**Finding the share of Al replaced by Ga that gives AlIn3As4 (R3m) the wanted density**

What we want is the share of Al replaced by Ga at which AlIn3As4 (R3m) has a density of 5.06 g/cm³, give or take 0.01 g/cm³. To find it, we run PBE calculations in VASP 6.6.1. Before guessing, remember that the setting can only be 0, 33.3, 66.7 and 100 %, because those are the runs we are able to do.

Our first run is at 66.7 %, and it returns 5.16 g/cm³. That's too high, and from one run we can't tell which way to move, so the next run is at 100 %. It gives 5.26 g/cm³. If the change were linear, the target would be at about 33 %. Nearest to that is 33.3 %, and the run there gives 5.06 g/cm³. That is within the tolerance, so we stop.